This search looked for the strain along [110] under uniaxial stress that gave Ta2Cd2O7 (Fd-3m) a minimum direct gap of 2.38 eV, within 0.01 eV. The minimum direct gap was calculated with PBEsol, using GPAW. For this question, the available settings were 0, +1, +2 and +3 %, and each run used one of these values.

The first setting tried was 0 %, and the result was 2.42 eV.

With the first result too high at the outermost setting, only one direction was left to search. I then ran +2 %, and it gave 2.34 eV.

From a straight line through the two most recent runs, the target lay at about +1.0 %. The next run was made at +1 %, the nearest available setting, and gave 2.38 eV.

This met the target of 2.38 eV within the tolerance, so the search was complete.